The task in this entry is to find, among 13 crystals of three elements, one whose maximum zone-centre phonon frequency without LO shift is 322 cm⁻¹ within 30 cm⁻¹. Each candidate is calculated separately with PBE in the unnamed code.

For each candidate, the table gives its mean nearest-neighbour distance from earlier calculations.

| candidate | structure | mean nearest-neighbour distance (Å) |
|---|---|---|
| Ni2PdSn | Heusler | 2.6432 |
| Ni6Sn2C | P-62m | 2.2759 |
| GaSb3As4 | R3m | 2.6369 |
| Zr5CuPb3 | P6_3/mcm | 2.8664 |
| Rb2SnO2 | P2_12_12_1 | 2.3792 |
| Li3SI | R3 | 2.5370 |
| MgSiN2 | R3m | 1.7936 |
| AlAgSe2 | I-42d | 2.4876 |
| Sc2Si2O7 | C2/m | 1.7225 |
| La3ScGe3 | P-6m2 | 2.9750 |
| SrCeO3 | P3m1 | 2.3072 |
| TiAlNi | P3m1 | 2.5659 |
| Nb5C2N3 | R-3m | 2.2062 |

For crystals of three elements, earlier results show that a lower maximum zone-centre phonon frequency without LO shift mostly comes with a larger mean nearest-neighbour distance. This guides my choice among the candidates.

1. I start with Zr5CuPb3 and obtain 223 cm⁻¹.
2. To bring the value up I take GaSb3As4, whose mean nearest-neighbour distance of 2.6369 Å is smaller. It yields 269 cm⁻¹.
3. The linear estimate through the last two points is a mean nearest-neighbour distance of 2.3725 Å. The nearest candidate still open is Rb2SnO2, with 2.3792 Å. The result is 571 cm⁻¹.
4. A straight line through the last two results puts the target at a mean nearest-neighbour distance of about 2.5917 Å. Of the candidates left, TiAlNi comes nearest with 2.5659 Å, and it gives 303 cm⁻¹.

The search is complete after four runs, since this is the crystal sought.